CdCu2GeTe4 (Fmm2): adjusting share of Cu replaced by Ag to reach a set density

Goal: a density of 5.90 g/cm³ (within 0.01 g/cm³) for CdCu2GeTe4 (Fmm2), reached by changing the share of Cu replaced by Ag. Calculations were done with r2SCAN in GPAW. The possible settings were 0, 25, 50, 75 and 100 %, and runs were restricted to these.

Starting at 50 %, we obtained 5.96 g/cm³. Too high. With only one point the direction was unclear, so we ran a second calculation at 0 %, which gave 5.98 g/cm³. Wrong direction. We switched to the other side with a run at 100 %, which gave 5.90 g/cm³. This was close enough to 5.90 g/cm³, which ended the search after three runs.